We calculate the maximum zone-centre phonon frequency without LO shift of 13 crystals of two elements one after the other with PBE in Quantum ESPRESSO, until a value lies within 40.0 cm⁻¹ of 723.7 cm⁻¹. For each candidate, the mean nearest-neighbour distance is known from earlier calculations:

| candidate | mean nearest-neighbour distance (Å) |
|---|---|
| TiO2 (Pnma) | 1.84 |
| GePb (zinc blende) | 2.79 |
| WN2 (Fd-3m) | 1.85 |
| MnAu2 (I4/mmm) | 2.78 |
| RbCl (rock salt) | 3.34 |
| AlCo (CsCl type) | 2.47 |
| Sn3N4 (P6_3/m) | 2.05 |
| InTe (rock salt) | 3.14 |
| Rb2S3 (Cmc2_1) | 2.59 |
| AlSb (wurtzite) | 2.69 |
| AlPt3 (Cu3Au type) | 2.77 |
| LiBr (wurtzite) | 2.55 |
| HgF2 (fluorite) | 2.45 |

For crystals of two elements, earlier results indicate that the maximum zone-centre phonon frequency without LO shift is mostly lower where the mean nearest-neighbour distance is larger. The choice of candidates follows this trend. For WN2, the first candidate, the maximum zone-centre phonon frequency without LO shift comes out at 1213.0 cm⁻¹. Above target, so the search moves to AlCo, with a larger mean nearest-neighbour distance (2.47 Å), and obtains 328.1 cm⁻¹. Joining the last two results by a straight line gives a mean nearest-neighbour distance of roughly 2.19 Å. Among those left, Sn3N4 is nearest at 2.05 Å. It yields 732.6 cm⁻¹. This crystal fits the requirement within the tolerance, which completes the search after three runs.